So here's the problem: for ZnPt (P4/mmm), what biaxial strain in the (001) plane gives a volume per atom of 14.306 Å³, to within 0.020 Å³? We'll work it out with MACE-MPA-0 calculations in MACE 0.3.16. We can only run the calculation at a fixed set of settings, namely -3.6, -2.4, -1.2 and 0 %.

At -3.6 %, the first calculation comes out at 14.191 Å³. The current value is too low. It is known that stretching a crystal usually gives it more volume. Following that, the next setting is -2.4 %, with a result of 14.298 Å³. This is close enough to the target of 14.306 Å³, and we can stop.